The target is a density of states near the Fermi level of 1.518 states/eV per atom for ZrHf (Cmmm), with a tolerance of 0.004 states/eV per atom. The setting varied is pressure. Each run is a PBE calculation in CP2K 2026.2. Runs are available only at 0, 1.5, 3 and 4.5 GPa.

The first calculation is done at 0 GPa. It gives 1.596 states/eV per atom. The first run sat at the edge of the available settings. It came out too high. Settings on only one side are left to try. The run with 1.5 GPa gives 1.567 states/eV per atom.

By a straight line through the last two results, the target lies at about 4.0 GPa. 4.5 GPa is the nearest setting that can be used. It gives 1.516 states/eV per atom. The search ends here, after three runs. The result is within the tolerance.

Runs, in the order performed:

| pressure (GPa) | DOS within 0.2 eV of the Fermi level (states/eV per atom) |
|---|---|
| 0 | 1.596 |
| 1.5 | 1.567 |
| 4.5 | 1.516 |